## Target band gap for GaInP2 (P3m1): search over pressure

The aim is to find the pressure at which the band gap of GaInP2 (P3m1) reaches 0.694 eV, within 0.004 eV. This is determined by calculations with PBEsol in VASP 6.6.1. Runs can be performed at 0, 0.5, 1 and 1.5 GPa, and at no other setting.

Starting at 0 GPa, the calculation returns 0.607 eV.

The first run used the extreme setting at one end of the available range, and its value was already too low. Only settings on one side of it could therefore raise the value, and the next run used 1 GPa, which gave 0.664 eV.

Linear estimation from the last two runs places the target near 1.53 GPa. The closest available setting, 1.5 GPa, gives 0.691 eV.

The deviation from the target is within the tolerance. The search therefore ends.